**Identifying a crystal with a target band gap among crystals of space group R-3**

Which of 10 crystals of space group R-3 has a band gap of 3.653 eV, within 0.200 eV? We calculated the band gap with RPBE in GPAW 26.7.0, one candidate at a time. These calculations were performed on structures relaxed earlier with PBE.

Below, each candidate is listed together with its known mean atomic mass.

```
candidate  mean atomic mass (u)
Li2TaAsO6                  36.6
AlIn3O6                    46.7
Li2IrOsO6                  49.2
Li2TaPO6                   32.2
GaInO3                     46.5
La2CoNiS6                  58.8
KAsF6                      28.5
TlAsF6                     49.2
AlGaO3                     28.9
Li2TaSbO6                  41.3
```

The choice of candidates was guided by earlier results for crystals of space group R-3, in which a higher mean atomic mass mostly goes with a smaller band gap.

The first candidate, KAsF6, gives a band gap of 5.152 eV.

With the value above the target, the search moved to Li2TaAsO6, a crystal with a higher mean atomic mass (36.6 u), which gives 2.673 eV.

Fitting a straight line to the last two points, the target corresponds to a mean atomic mass near 33.4 u. Li2TaPO6, at 32.2 u, is the nearest candidate left and yields 3.567 eV.

The search concludes with Li2TaPO6, whose value of 3.567 eV meets the target after three runs.